### Biaxial strain in its plane needed for a given effective electron mass in ScAlCl6 (single layer)

At which biaxial strain in its plane does ScAlCl6 (single layer) reach an effective electron mass of 1.653 mₑ, within 0.008 mₑ? Runs with PBEsol in Quantum ESPRESSO answer this. Runs are possible only at 0, +0.75, +1.5 and +3 %.

Run 1: 0 %, result 1.703 mₑ. Too high on the first run, which already used an extreme setting. The search can only continue on the opposite side. +1.5 % gives 1.617 mₑ. Drawing a line through the last two results gives about +0.87 %. At +0.75 % the result is 1.658 mₑ. That meets the target of 1.653 mₑ within tolerance. Search closed after three runs.